The aim is to find which of 12 crystals of two elements has a density of 3.4 g/cm³, within 0.4 g/cm³. The density is calculated for one candidate at a time with PBE in the unnamed plane-wave code.

Known values of the mean atomic mass for all candidates are given in the table.

\begin{tabular}{lrr}
\hline
candidate & structure & mean atomic mass (u) \\
\hline
NbW & CsCl type & 138.37 \\
Li5Al4 & P-3m1 & 15.85 \\
LuSe & rock salt & 126.97 \\
LaMg2 & I4\_1/amd & 62.51 \\
PtSn & NiAs type & 156.90 \\
Ta3Te4 & C2/m & 150.46 \\
NaBi & P4/mmm & 115.98 \\
PtGe2 & Pnnm & 113.45 \\
WS3 & Cmce & 70.00 \\
AuPt & P4/mmm & 196.03 \\
Mg3In & Cu3Au type & 46.93 \\
Ag2Te & antifluorite & 114.45 \\
\hline
\end{tabular}

In selecting candidates, use was made of the observation that crystals of two elements with a higher mean atomic mass mostly have a higher density, according to earlier results. PtSn is calculated first and gives 12.5 g/cm³. This result is too high, so a crystal with a lower mean atomic mass is taken next: LaMg2, with 62.51 u. It gives 3.7 g/cm³. This crystal is therefore the one sought.